The question here is at which biaxial strain in the (0001) plane the volume per atom of Si3SnC4 (P3m1) reaches 12.01 Å³, within 0.04 Å³. Calculations with PBEsol in VASP 6.6.1 are used to answer it. Calculations can be run only at the following settings: 0, +1, +2 and +3 %.

At +3 %, the first calculation gives 12.29 Å³. The value so far is too high. Since stretching a crystal usually gives it more volume, the next run moves to +1 %, which gives 11.87 Å³. A straight line through the last two runs reaches the target at about +1.7 %. The nearest available setting is +2 %, which gives 12.08 Å³. The target of 12.01 Å³ falls between the results of neighbouring settings +1 % and +2 %. Neither of these is within the tolerance, and there is no setting in between, so the search stops here. The closer of the two is +2 %, with 12.08 Å³. On a straight line between the two results, 12.01 Å³ would be reached at about +1.7 %.